Aim: find the biaxial strain in the (0001) plane at which Sn3TeSe2 (P-3m1) has a volume per atom of 27.80 Å³, within 0.04 Å³. The runs use PBEsol in VASP. Runs can only be done at -1.5, -0.75, 0, +0.75 and +1.5 %. Nothing in between is available.

First run at −1.5 %: 27.42 Å³.

Current result too low. Physically, stretching a crystal usually gives it more volume. That points towards −0.75 %, which returns 27.62 Å³.

The last two runs, joined by a straight line, point to roughly −0.07 %. Running at 0 %, the nearest available, gives 27.81 Å³.

Inside the tolerance, so no further runs are needed. Three runs in all.